We looked for a crystal among 11 crystals of space group R3m that contain oxygen whose band gap is 2.253 eV, within 0.100 eV, calculating one candidate at a time using PBE in GPAW.

Below, each candidate is listed with its formation energy as found in earlier calculations.

| candidate | formation energy (eV/atom) |
|---|---|
| ZnCdO2 | -1.157 |
| MgHfTiPbO6 | -2.528 |
| ZrHfGeSnO6 | -2.466 |
| YAlO3 | -3.158 |
| CaZnFe4O8 | -1.448 |
| CaZnPt3O8 | -1.052 |
| KNaPd4O6 | -0.745 |
| CaMgPt3O8 | -1.263 |
| ZrTiPb2O6 | -2.375 |
| Ca3SiO5 | -2.951 |
| Al3Fe3Te4O4 | -0.640 |

Within crystals of space group R3m that contain oxygen, the formation energy and the band gap have mostly moved in opposite directions in earlier results: a higher formation energy, a smaller band gap. That helps decide where to look.

First in line is MgHfTiPbO6. Its band gap is 2.732 eV. Too high, so we looked for a higher formation energy. The choice is ZrTiPb2O6, whose formation energy is -2.375 eV/atom, and the result is 2.660 eV. A straight line through the last two results puts the target at a formation energy of about -1.510 eV/atom. Of the crystals left, CaZnFe4O8 comes nearest (-1.448 eV/atom), and it gives 0.000 eV. The search ends without a crystal to report. Its rule and the results so far say the formation energy should lie between -2.375 eV/atom and -1.448 eV/atom, yet every candidate left untried falls outside that range. The nearest result was 2.660 eV, for ZrTiPb2O6. The target had been 2.253 eV, and three runs were made in total.